## Mo (bcc): adjusting thickness of a film with (111) faces to reach a required mean nearest-neighbour distance

At which thickness of a film with (111) faces does the mean nearest-neighbour distance of Mo (bcc) reach 2.61 Å, within 0.01 Å? This is answered by calculations with CHGNet 0.3.0 in the chgnet package. Only the settings 4.6, 7.3, 10 and 12.8 Å can be computed.

Starting at 12.8 Å, the calculation gives 2.63 Å. An extreme setting was used first, and the value it produced is above the target. Because no setting lies further out, the search proceeds inward to 10 Å, which gives 2.61 Å. The result lies within the tolerance of the target value, and the search stops after two runs.